### Selection from crystals that contain germanium by maximum atomic spin moment

Among 8 crystals that contain germanium, one with a maximum atomic spin moment of 2.9 μB within 0.1 μB is searched for. Each candidate is calculated in turn with PW91 using GPAW 26.7.0. All structures had been relaxed with PBEsol before the values were calculated. For each candidate, the density of states near the Fermi level from previous calculations is shown in the table below.

```
candidate            DOS within 0.2 eV of the Fermi level (states/eV per atom)
Co6GeSnC2 (P4/mmm)                                                        0.82
CrFeRh4Ge2 (R-3m)                                                         0.90
Hf3Co3SiGe2 (P-62m)                                                       0.67
CrFeIr4Ge2 (R-3m)                                                         0.87
Fe2Co4GePb (P4/mmm)                                                       0.74
MgFeGe (P-62m)                                                            0.71
ScFeGe (P-62m)                                                            1.05
VGeSn (Fdd2)                                                              0.63
```

In choosing among the candidates, use is made of the observation that, for crystals that contain germanium, a higher density of states near the Fermi level mostly goes with a larger maximum atomic spin moment. A maximum atomic spin moment of 0.7 μB is obtained for VGeSn, the first candidate. The result is too low. CrFeRh4Ge2, whose density of states near the Fermi level is higher at 0.90 states/eV per atom, follows and gives 3.0 μB. With two runs made in total, this crystal is identified as the one sought.